Task: among 15 crystals that contain antimony, identify one whose band gap is 1.0 eV to within 0.1 eV. The band gap is obtained with GLLB-SC calculations in GPAW, one crystal at a time. Before these calculations, the structures were relaxed with PBEsol. The mean atomic mass, already known for each candidate, is listed below.

| candidate | structure | mean atomic mass (u) |
|---|---|---|
| Na3SbSe4 | I-43m | 63.3 |
| ScPdSb | half-Heusler | 91.0 |
| LiSbTe2 | R-3m | 96.0 |
| Al3GaSb4 | Cm | 79.7 |
| Ca3Sb2 | P-3m1 | 72.8 |
| PbSb2O6 | P-31m | 60.7 |
| Al3SbP2 | I-4m2 | 44.1 |
| Li5SbO5 | C2/m | 21.5 |
| InAlSb2 | P3m1 | 96.3 |
| Al2GaInSbAs3 | P2_1 | 73.1 |
| Ag3SbS3 | R3c | 77.4 |
| AlGa3Sb4 | P-43m | 90.4 |
| Na3SbS3 | R3c | 41.0 |
| NaTlSb2Se4 | C2/m | 98.3 |
| AlGaSbAs | Pmm2 | 73.3 |

For crystals that contain antimony, earlier results show the band gap is mostly smaller where the mean atomic mass is higher. That points the way.

The first candidate is NaTlSb2Se4. Its band gap comes out at 0.7 eV.

Too low. We therefore take LiSbTe2, whose mean atomic mass is lower (96.0 u), and obtain 1.3 eV.

The result is too high, so a crystal with a higher mean atomic mass comes next: InAlSb2, with a mean atomic mass of 96.3 u. It gives 1.0 eV.

That matches the target within the tolerance, and the search is complete after three runs.